The task is to find, among 10 crystals of space group Cm that contain sulfur, one with a Debye temperature of 155.61 K within 6.00 K. Each candidate is calculated in turn with SevenNet-0 in SevenNet 0.13.0.

For all candidates, the mean atomic mass is given below:

| candidate | mean atomic mass (u) |
|---|---|
| In2Se2S | 83.93 |
| AlGaW2S8 | 60.07 |
| Al2Se2S | 48.79 |
| Ga2Se2S | 65.89 |
| AlGaIn2S6 | 51.87 |
| MgCd4Se2S3 | 72.81 |
| Na3Y3Se5S | 63.55 |
| Hg2SeS | 128.05 |
| Li3AlGa2S5O | 30.30 |
| MgCd4HgSeS5 | 76.15 |

For crystals of space group Cm that contain sulfur, earlier results suggest that a higher mean atomic mass mostly comes with a lower Debye temperature. The candidates are picked with this in mind.

Starting with Hg2SeS, the result is 131.34 K. That is too low, so a crystal with a lower mean atomic mass comes next: In2Se2S, with a mean atomic mass of 83.93 u. It gives 157.95 K. This is the crystal that was looked for, so the search ends here.